**Finding the biaxial strain in the (11-20) plane that gives GaIn5N6 (P3m1) a chosen mean nearest-neighbour distance**

Calculations with PBE in VASP 6.6.1 are used to find the biaxial strain in the (11-20) plane at which the mean nearest-neighbour distance of GaIn5N6 (P3m1) comes to 2.135 Å, within 0.002 Å. Runs are possible at -1.5, 0, +1.5 and +3 %, and not at any setting in between.

The result of the first run, at 0 %, is 2.126 Å.

It is known that stretching a crystal usually moves its atoms apart. As the value obtained so far is too low, the search moves to +1.5 %, and the result there is 2.136 Å.

At +1.5 %, the value of 2.136 Å meets the target of 2.135 Å, after two runs.

By interpolation between the runs, the setting for exactly 2.135 Å is about +1.35 %.